The question addressed here is which of 10 crystals that contain zirconium has a volume per atom of 18.6 Å³, within 0.3 Å³. The volume per atom is calculated with PBE in Quantum ESPRESSO 7.5, one candidate at a time. The known mean atomic masses of the candidates are listed in the table below.

```
candidate,mean atomic mass (u)
Zr2NbO6 (P-3m1),41.3
Zr3Nb2C5 (I4/mmm),52.0
ZrHf2GeO8 (Pmm2),54.1
Sr2ZrPbO6 (Pmm2),57.0
BaSrZrTiO6 (F-43m),46.0
Zr2HfN3 (C2/m),67.2
Zr4HfSe10 (R-3m),88.9
MgZr2ZnO6 (R3),36.8
ZrW2 (cubic Laves),153.0
Li2ZrWO6 (R3),38.5
```

Earlier results for crystals that contain zirconium show that those with a higher mean atomic mass mostly have a larger volume per atom. This guides the choice of candidates. A first calculation for BaSrZrTiO6 yields 13.6 Å³. This is too low, so a crystal with a higher mean atomic mass is taken next: Zr2HfN3, whose mean atomic mass is 67.2 u. It gives 12.0 Å³. Against the rule of thumb, Zr2HfN3 lies further from the target than the previous candidate. The mean atomic mass alone therefore does not determine the result, and the search proceeds. Since the value is too low, a candidate with a higher mean atomic mass follows, namely ZrW2 with 153.0 u. The calculation gives 18.7 Å³. Having reached the target after three runs, the search ends with this crystal.